Among 12 crystals of space group R-3m, which one has a bulk modulus of 241.55 GPa, to within 9.00 GPa? Candidates are calculated one after the other with PBEsol in VASP.

The volume per atom of each candidate is known from earlier calculations and is listed below.

| candidate | volume per atom (Å³) |
|---|---|
| ScTi2B6 | 8.832 |
| Si3Ge3N8 | 9.120 |
| NaP3 | 30.430 |
| LiTiS2 | 15.313 |
| CdHgO2 | 16.452 |
| Bi4Se3 | 29.603 |
| AlInCu2O4 | 11.764 |
| Cu7AgO4 | 13.168 |
| Al3Ag | 16.262 |
| Ta2Nb3 | 17.545 |
| YTlS2 | 25.039 |
| Na4TlBrCl4 | 24.569 |

Among crystals of space group R-3m, a larger volume per atom has mostly been found together with a lower bulk modulus in earlier results, and the search is directed accordingly.

Starting with YTlS2, the result obtained is 51.56 GPa. Being below the target, this result points to a crystal with a smaller volume per atom. ScTi2B6, whose volume per atom is 8.832 Å³, gives 241.59 GPa. This crystal meets the criterion, and no further candidates need to be examined.